The question is which thickness of a film with (11-20) faces gives GaInSb2 (R3m) an ionisation energy of 4.383 eV, within 0.010 eV. It is answered by calculations with PBE, carried out in GPAW with local orbitals. Calculations are available only at the following settings: 4.5, 6.8, 9.1 and 11.4 Å.

A first calculation at 6.8 Å gives 4.479 eV.
The value is too high. As a single run gives no direction, a second is made at 11.4 Å, giving 4.382 eV.
The run at 11.4 Å gives 4.382 eV, which lies within the tolerance. The search ends here, after two runs.